Aim: find the strain along [0001] under uniaxial stress at which AlSb (wurtzite) has a band gap of 1.36 eV, within 0.01 eV. Method: HSE06@PBE, run in GPAW 26.7.0. The structures used here were relaxed in advance at the r2SCAN level. Runs are possible only at -2.25, -1.5, -0.75 and 0 %.

First run at 0 %: the result is 1.59 eV.

−0.75 % comes next and gives 1.53 eV. The opening run, made at the end of the range, came out too high, which left only one direction to search.

The last two runs, joined by a straight line, point to about −2.87 %. The run is made at −2.25 %, the nearest setting, and gives 1.36 eV.

This is close enough, and the search ends.